Identification of a crystal with the required density among crystals of space group P-4m2

The search covers 13 crystals of space group P-4m2, with a target density of 4.5 g/cm³ and a tolerance of 0.1 g/cm³. Calculations are made with Stillinger-Weber in LAMMPS 22 Jul 2025, one candidate at a time. Known values of the mean atomic mass for all candidates are as follows.

```
candidate  mean atomic mass (u)
Hg4Te3Se                 158.02
Hg4TeS3                  128.27
CdZnS2                    60.48
Zn3HgSe4                  89.08
Cd4TeSeS2                 90.04
Hg4TeSeS2                134.13
ZnHgTeS                  106.41
Cd4Se3S                   89.83
Hg4Se3S                  133.92
Zn2TeS                    72.60
Cd4TeS3                   84.18
Zn3HgS4                   65.62
Cd3HgTe4                 131.03
```

Among crystals of space group P-4m2, a higher mean atomic mass has mostly been found together with a higher density in earlier calculations, and the search is guided accordingly. A density of 5.0 g/cm³ is obtained for Zn2TeS, the first candidate. This is too high, so a crystal with a lower mean atomic mass is taken next: CdZnS2, with 60.48 u. It gives 4.5 g/cm³. With two runs made in total, this crystal is identified as the one sought.